The question here is at which biaxial strain in the (11-20) plane the density of Ir (hcp) reaches 22.570 g/cm³, within 0.090 g/cm³. I answered it with MEAM calculations in LAMMPS 22 Jul 2025. Keep in mind that we can run it at -3, -1.5, 0, +1.5 and +3 %, and at no other setting.

The first run, at -3 %, gave 23.357 g/cm³. The value so far is too high. Since stretching a crystal usually lowers its density, the next setting belongs on the side that corrects this, so I tried 0 %, which gives 22.529 g/cm³. This result is close enough to 22.570 g/cm³, so no further runs are needed. The search took two runs in total.